## Which of the crystals that contain aluminium reaches a chosen minimum direct gap

Among 8 crystals that contain aluminium, we seek a minimum direct gap of 1.9 eV, allowing a deviation of 0.1 eV. Calculations with PBE in Quantum ESPRESSO 7.5 proceed one candidate at a time.

For each candidate, the formation energy is already known from previous calculations. The table collects these values.

```
candidate,structure,formation energy (eV/atom)
Al2Ga3Sb2As3,I-4m2,-0.27
AlIn5P6,P3m1,-0.29
AlGa2P2N,Imm2,-0.43
Al4GaInN6,Cm,-0.94
ScAl6InN8,R-3m,-1.01
AlGa4N5,I-4m2,-0.63
Al3Ga5N8,Cm,-0.82
Y3AlN4,P-43m,-1.30
```

The choice of the next candidate follows a trend seen in earlier results for crystals that contain aluminium: a higher formation energy mostly comes with a smaller minimum direct gap. The search starts with Al4GaInN6. Its minimum direct gap is 2.4 eV. Too high a value calls for a higher formation energy. With -0.82 eV/atom, Al3Ga5N8 fits, and its calculation yields 2.6 eV. The rule of thumb fails for Al3Ga5N8, whose result lies further from the target. The formation energy therefore does not determine everything, and we carry on. We are above the target and move to AlGa4N5, whose formation energy of -0.63 eV/atom is higher. This gives 1.9 eV. The result meets the target of 1.9 eV, so this crystal is the one sought.